So, for PdSeS (Pca2_1): which biaxial strain in the (001) plane brings its maximum zone-centre phonon frequency without LO shift to 344 cm⁻¹, to within 1 cm⁻¹? We'll work it out with rVV10, using the unnamed plane-wave code. We can only run it at -1.5, -0.75, 0, +0.75 and +1.5 %, so those are the settings to pick from.

At 0 %, the result is 347 cm⁻¹. The value is above the target, but one run doesn't tell us which way to move. At -0.75 % we get 349 cm⁻¹. That moved us away from the target. Next is +0.75 %, on the other side, giving 344 cm⁻¹. That's within the tolerance of the target, so we can stop here.